Among 12 crystals that contain mercury, one was sought with a maximum zone-centre phonon frequency without LO shift of 119.9 cm⁻¹, within 8.0 cm⁻¹. The revPBE+D3(BJ) calculations, run in CP2K 2026.2, took one candidate at a time. Earlier calculations had already given the volume per atom of each candidate, as listed below.

```json
[
  {"candidate": "Cd2HgTe2Se", "structure": "I-4m2", "volume per atom (Å³)": 32.37},
  {"candidate": "Hg4Te3Se", "structure": "P-43m", "volume per atom (Å³)": 33.51},
  {"candidate": "CdHgTeSe", "structure": "P3m1", "volume per atom (Å³)": 31.50},
  {"candidate": "Cd3Hg2SeS4", "structure": "R3m", "volume per atom (Å³)": 25.96},
  {"candidate": "Hg5TeSe4", "structure": "I-4m2", "volume per atom (Å³)": 30.36},
  {"candidate": "LaHg2", "structure": "P6/mmm", "volume per atom (Å³)": 25.34},
  {"candidate": "SrHgPBr", "structure": "Pmm2", "volume per atom (Å³)": 28.46},
  {"candidate": "HgTe", "structure": "zinc blende", "volume per atom (Å³)": 35.01},
  {"candidate": "HgS", "structure": "P3_221", "volume per atom (Å³)": 22.87},
  {"candidate": "Cd2HgSe2S", "structure": "I-4m2", "volume per atom (Å³)": 27.48},
  {"candidate": "Zn2Hg2SeS3", "structure": "P3m1", "volume per atom (Å³)": 22.98},
  {"candidate": "CdHgSeS", "structure": "R3m", "volume per atom (Å³)": 27.06}
]
```

Earlier results for crystals that contain mercury showed that those with a larger volume per atom mostly had a lower maximum zone-centre phonon frequency without LO shift, and this guided the choice.

CdHgTeSe was calculated first. Its maximum zone-centre phonon frequency without LO shift came to 166.8 cm⁻¹. With the result too high, the next pick was Hg4Te3Se, whose volume per atom was larger at 33.51 Å³. It gave 157.3 cm⁻¹. The value was too high, pointing to a larger volume per atom. The next candidate, HgTe with 35.01 Å³, gave 115.0 cm⁻¹. That was close enough to 119.9 cm⁻¹, so this crystal was the one the search had been looking for. It took three runs.